**Screening crystals of four elements for a target formation energy**

We look for a crystal among 10 crystals of four elements whose formation energy is -0.96 eV/atom, to within 0.09 eV/atom. Each candidate is calculated in turn, using MACE-MPA-0 in MACE. The candidates and their volumes per atom, known from earlier calculations, are shown in the table below.

| candidate | volume per atom (Å³) |
|---|---|
| Al3GaIn2Sb6 (Cm) | 31.76 |
| Mg2CdAsP (P-4m2) | 21.11 |
| LuGa2InO6 (P-3m1) | 12.05 |
| Al3In3Sb4P2 (P3m1) | 29.46 |
| SrCaBr3Cl (R3m) | 31.23 |
| MgHg3SO3 (P3m1) | 19.45 |
| Zr2HfTaN4 (P-6m2) | 11.63 |
| CaCuTeO (Cmcm) | 18.99 |
| Ba3Ti2TaO9 (P4/mmm) | 13.65 |
| Mg2PbTe2Se (Imm2) | 36.51 |

Among crystals of four elements, a larger volume per atom mostly goes with a higher formation energy. The search uses this rule to choose the next candidate.

First, CaCuTeO is calculated. The result is -1.31 eV/atom. The result falls short of the target. So we choose Mg2CdAsP, whose volume per atom is larger at 21.11 Å³. Its result is -0.36 eV/atom. A straight line through the last two results puts the target at a volume per atom of about 19.77 Å³. Of the crystals left, MgHg3SO3 comes nearest with 19.45 Å³, and it gives -0.65 eV/atom. The search ends here without a match. The results so far and the search rule place the wanted crystal at a volume per atom between 18.99 Å³ and 19.45 Å³. None of the untried candidates has a volume per atom in that range. The closest result was that of MgHg3SO3, at -0.65 eV/atom.